Which of 11 films that contain tungsten has a surface energy of 2.78 J/m², within 0.09 J/m²? Candidates are calculated one after another with PET-OMAD-S, run in UPET 0.3.1.

Values of mean nearest-neighbour distance from earlier calculations are given for each candidate in the table below.

| candidate | crystal structure | film | mean nearest-neighbour distance (Å) |
|---|---|---|---|
| TiWO4(100) | I-4m2 | 7.8 Å | 1.8854 |
| NbWSi4(100) | C2/m | 4.0 Å | 2.5627 |
| RuWO4(100) | Cmmm | 10.2 Å | 1.9163 |
| Ta2WMo2(100) | C2/m | 13.0 Å | 2.6439 |
| HfWO4(001) | P2_1 | 10.3 Å | 2.0003 |
| WMoN2(110) | Pmm2 | 5.0 Å | 2.0601 |
| TiWSi2(010) | P-6m2 | 5.9 Å | 2.4771 |
| ZnWO4(001) | P2/c | 4.9 Å | 1.8045 |
| NbW2(100) | I4/mmm | 8.0 Å | 2.6493 |
| WMoSi2(10-10) | P-3m1 | 5.4 Å | 2.4971 |
| W2C(001) | Pbcn | 5.2 Å | 2.0500 |

Previous results for films that contain tungsten indicate that a larger mean nearest-neighbour distance mostly comes with a higher surface energy. Candidates were chosen with this in mind.

The first candidate is NbWSi4(100), with a surface energy of 2.21 J/m². To bring the result up, NbW2(100) is calculated next, with a larger mean nearest-neighbour distance of 2.6493 Å. It gives 3.67 J/m². A linear estimate from the last two results places the target near a mean nearest-neighbour distance of 2.5965 Å. The closest remaining candidate, Ta2WMo2(100) at 2.6439 Å, gives 3.11 J/m². Result of the search: no match. The mean nearest-neighbour distance of the wanted crystal is bounded by the results so far and by the search rule to the range from 2.5627 Å to 2.6439 Å. The untried candidates include no crystal in this range. The closest value, 3.11 J/m², was obtained for Ta2WMo2(100).